A search among crystals that contain magnesium for a prescribed entropy at 298 K

Which of 14 crystals that contain magnesium has an entropy at 298 K of 15.38 J/(K·mol of atoms), within 1.00 J/(K·mol of atoms)? The candidates are calculated one by one with PET-OMAD-S in UPET 0.3.1. Earlier calculations provide the volume per atom for each candidate, as given in the following table.

| candidate | structure | volume per atom (Å³) |
|---|---|---|
| NaMg5 | P-62m | 23.73 |
| KMgF3 | cubic perovskite | 12.72 |
| MgS | rock salt | 17.35 |
| MgTi3B8 | P6/mmm | 8.58 |
| MgScAg2 | Heusler | 18.40 |
| Mg4Ni3AgSb4 | P-43m | 19.15 |
| K4Mg4Sb3P | I4mm | 29.61 |
| MgZnSe2 | R3m | 24.22 |
| NaMgSb | P4/nmm | 26.96 |
| MgO | P4_2/mnm | 12.46 |
| MgPdSb | half-Heusler | 20.51 |
| MgAg3 | Cu3Au type | 16.93 |
| MgSc3B8 | P6/mmm | 9.73 |
| Mg4SiGe | P4/mmm | 21.24 |

Within crystals that contain magnesium, earlier results show a higher entropy at 298 K mostly accompanying a larger volume per atom, which guides the selection.

A first calculation for MgS yields 25.42 J/(K·mol of atoms). This is too high, so a crystal with a smaller volume per atom is taken next: MgO, whose volume per atom is 12.46 Å³. It gives 15.47 J/(K·mol of atoms). This crystal is the one looked for, and no further candidates need to be examined.